**Which of the silver-doped crystals has the wanted change in volume per atom**

Calculations in the unnamed code with PBE give the change in volume per atom of one candidate at a time. The search covers 12 silver-doped crystals. The target is 3.149 %, within 0.100 %. Below is the distance to the site's neighbours of each candidate, taken from earlier calculations.

| candidate | crystal structure | defect | mean distance to neighbours (Å) |
|---|---|---|---|
| Al2Ir | P4/mmm | Ag-doped, cell of 24 atoms | 2.67 |
| HfTiSi2 | Pmc2_1 | Ag-doped, cell of 32 atoms | 2.78 |
| FeNi4 | I4/m | Ag-doped, cell of 30 atoms | 2.59 |
| CuAu4 | R-3m | Ag-doped, cell of 35 atoms | 2.94 |
| CoCuSi4 | R-3m | Ag-doped, cell of 24 atoms | 2.56 |
| LuInAu2 | Heusler | Ag-doped, cell of 32 atoms | 3.03 |
| Cu5Au2Pd | P4/mmm | Ag-doped, cell of 32 atoms | 2.72 |
| ZrTi3Si4 | Pm | Ag-doped, cell of 32 atoms | 2.72 |
| CoNi3Si8 | Cmmm | Ag-doped, cell of 24 atoms | 2.52 |
| Zn2SiSnO6 | R3 | Ag-doped, cell of 40 atoms | 2.19 |
| ZrWMo2Si4 | Pmm2 | Ag-doped, cell of 32 atoms | 2.60 |
| RuSb2 | Pnnm | Ag-doped, cell of 24 atoms | 2.79 |

The choice is guided by earlier results. In silver-doped crystals, a larger distance to the site's neighbours mostly comes with a smaller change in volume per atom. First up: Ag-doped CuAu4, with a change in volume per atom of −0.065 %. This falls short. A smaller distance to the site's neighbours should help, so Ag-doped CoNi3Si8 is tried. Its distance to the site's neighbours is 2.52 Å, its result 4.681 %. A straight line through the last two results puts the target at a distance to the site's neighbours of about 2.66 Å. Of those left, Ag-doped Al2Ir comes nearest, at 2.67 Å. It gives 1.634 %. By a straight line through the last two points, the target needs a distance to the site's neighbours near 2.60 Å. Ag-doped ZrWMo2Si4 is closest, at 2.60 Å, and gives 0.669 %. Ag-doped ZrWMo2Si4 did not follow the trend. Its result lies further from the target. Clearly distance to the site's neighbours is only part of the picture. The search goes on. Since the result is too low, we choose a crystal with a smaller distance to the site's neighbours. This is Ag-doped CoCuSi4, at 2.56 Å. Its result is 3.214 %. The search ends with Ag-doped CoCuSi4. Its value of 3.214 % lies within the tolerance. Total: five runs.